Target for this search: a band gap of 0.649 eV, within 0.090 eV, among 8 crystals of space group P2_1/m. Candidates are calculated in turn with RPBE in GPAW 26.7.0. These results rest on structures relaxed earlier with PBEsol. The mean atomic mass is already known for each candidate and is listed below.

\begin{tabular}{lr}
\hline
candidate & mean atomic mass (u) \\
\hline
ZrHfSi2 & 81.47 \\
ZrTiO4 & 33.85 \\
GeSn2N4 & 52.30 \\
ZrTiSe4 & 75.83 \\
ZrNbMoN3 & 53.68 \\
Si3Sn & 50.74 \\
NbMo & 94.43 \\
TaNbO5 & 50.55 \\
\hline
\end{tabular}

For crystals of space group P2_1/m, earlier results indicate that band gap mostly falls where mean atomic mass is higher. The search uses this to pick candidates.

1. Starting with ZrNbMoN3, the calculation gives 0.000 eV.
2. Since the result is too low, TaNbO5 is chosen next for its lower mean atomic mass of 50.55 u, and it gives 2.175 eV.
3. Too high. Next is GeSn2N4, whose mean atomic mass of 52.30 u is higher, with a result of 0.635 eV.

This crystal is the one that was looked for, and the search ends here.